For 17 crystals that contain boron, the formation energy is calculated successively with r2SCAN+rVV10 in VASP until one is found with a value of −1.3934 eV/atom, within 0.0600 eV/atom. Previous calculations have established the mean nearest-neighbour distance of each candidate, and these values are summarized in the table.

| candidate | mean nearest-neighbour distance (Å) |
|---|---|
| GaBN2 (Pmm2) | 1.54 |
| InBSbN (P3m1) | 2.05 |
| Al5BN6 (R3) | 1.76 |
| AlBP2 (P-3m1) | 2.18 |
| MgB (P6_3/mmc) | 2.06 |
| B2PN (Pm) | 1.55 |
| AlBN2 (Pmm2) | 1.53 |
| Ga3B3P2N4 (P3m1) | 1.74 |
| ScBN2 (C2/m) | 1.65 |
| BP (P-6m2) | 1.85 |
| B4AsN3 (Amm2) | 1.55 |
| AlBPN (Cm) | 1.73 |
| AlBN2 (R3m) | 1.64 |
| InBAsN (P3m1) | 2.13 |
| AlBSb2 (P3m1) | 2.41 |
| GaB2PN2 (I-4m2) | 1.78 |
| GaBP2 (Aem2) | 1.95 |

Among crystals that contain boron, previous calculations indicate that a larger mean nearest-neighbour distance generally accompanies a higher formation energy. The search is directed accordingly.

For AlBSb2, the first candidate, the formation energy is found to be 0.2597 eV/atom. The value lies above the target. The next candidate is therefore ScBN2, with a smaller mean nearest-neighbour distance of 1.65 Å, and its calculation yields −1.3551 eV/atom. The value lies within the tolerance of the target, and the crystal sought has been identified after two runs.